### Search among crystals of space group P6_3/mmc for a target elastic constant C33

Here, 9 crystals of space group P6_3/mmc are candidates, and the task is to find one whose elastic constant C33 is 193.6 GPa, within 9.0 GPa. Elastic constant C33 is calculated for each in turn with SevenNet-l3i5 in SevenNet.

The table below lists the volume per atom of each candidate, taken from earlier calculations.

\begin{tabular}{lr}
\hline
candidate & volume per atom (Å³) \\
\hline
MnSbO3 & 13.50 \\
CdNi2Si & 14.00 \\
AlInS3 & 21.22 \\
LiSmO2 & 16.60 \\
Ti3GaN2 & 11.90 \\
Ti3AlN2 & 11.99 \\
Ti3InN2 & 12.80 \\
Ta3Al3C5 & 11.29 \\
NiPdGe & 13.63 \\
\hline
\end{tabular}

Guiding the choice here is a trend from earlier results for crystals of space group P6_3/mmc, in which a larger volume per atom mostly comes with a lower elastic constant C33.

First, AlInS3 is calculated, giving 129.1 GPa.

Since the result is too low, CdNi2Si is chosen for its smaller volume per atom (14.00 Å³). It gives 125.4 GPa.

Against the rule of thumb, CdNi2Si lies further from the target, which shows that volume per atom alone does not decide. The search continues. Ti3GaN2 follows, as its volume per atom of 11.90 Å³ is smaller and the last result was too low. The result is 382.7 GPa.

From a linear estimate through the last two results, the target lies near a volume per atom of 13.44 Å³. The closest remaining candidate is MnSbO3, at 13.50 Å³, giving 189.0 GPa.

Here the result falls within the tolerance, identifying this crystal as the one looked for.